Tuning the lattice parameter c of AlB4As2N3 (Cm) by pressure

Goal: find the pressure at which the lattice parameter c of AlB4As2N3 (Cm) reaches 5.0076 Å, within 0.0010 Å. Calculated with r2SCAN+D3(BJ) in VASP. Settings are limited to 0, 1, 2, 3 and 4 GPa. Other values cannot be run.

Initial setting 0 GPa. Got 5.0214 Å. So far the value is too high. We know that pressure usually shortens the lattice parameters. That points to 2 GPa, which gives 5.0070 Å. Close enough to 5.0076 Å. Search done after two runs.